**Which of the crystals of four elements has the wanted band gap**

Using PBE in GPAW, we calculate the band gap of candidates from a set of 9 crystals of four elements, one at a time, until one lies within 0.100 eV of 4.019 eV. The geometries come from an earlier relaxation with PBEsol.

Before starting, here is the mean atomic mass of every candidate, taken as known.

```
candidate,structure,mean atomic mass (u)
Al2Cd4CuIr,R3m,94.92
LaYSc2O6,R32,41.37
ZnCdW2O8,P2,56.12
Mg3Cd3TeS5,P3m1,58.17
CoPtSi2Ge2,R-3m,75.91
KYIrO4,I4mm,54.89
K2GaAgF6,Fm-3m,36.98
Al3InCd2Se8,C2,75.17
Cs2ScAgCl6,P4/mmm,63.13
```

The choice is guided by what earlier results show for crystals of four elements: where the mean atomic mass is higher, the band gap is mostly smaller. The search begins with Cs2ScAgCl6. Its band gap is 1.804 eV. Since the result is too low, the next candidate should have a lower mean atomic mass. We take LaYSc2O6 (41.37 u) and get 4.010 eV. This is the crystal we were looking for, so the search stops here.